At which biaxial strain in the (0001) plane does the mean nearest-neighbour distance of CuCl (wurtzite) reach 2.3630 Å, within 0.0010 Å? We answer this with calculations using PW91 in SIESTA. For this question, the set of allowed settings is fixed: -1, -0.5, 0, +0.5 and +1 %.

Run 1 is at 0 % and gives 2.3568 Å.

The next run uses +0.5 % and gives 2.3636 Å. This choice follows from two facts: the value so far is too low, and stretching a crystal usually moves its atoms apart. No further runs are needed, because this value is within the tolerance. In total, the search took two runs.